### Finding the biaxial strain in the (0001) plane at which WO3 (P6/mmm) reaches a target maximum zone-centre phonon frequency without LO shift

Here the biaxial strain in the (0001) plane is varied until the maximum zone-centre phonon frequency without LO shift of WO3 (P6/mmm) comes to 955.27 cm⁻¹, allowing 3.00 cm⁻¹ either way. Each run is a PBEsol calculation in VASP. The set of settings is fixed at 0, +0.5, +1 and +1.5 %, and runs outside that set are not possible.

Starting at 0 %, the calculation gives 973.13 cm⁻¹.

The first run used a setting at one end of the range, and its value came out too high. That leaves only the settings on one side, so the next run uses +0.5 %. It gives 954.41 cm⁻¹. That is within tolerance of the target, so the search stops here.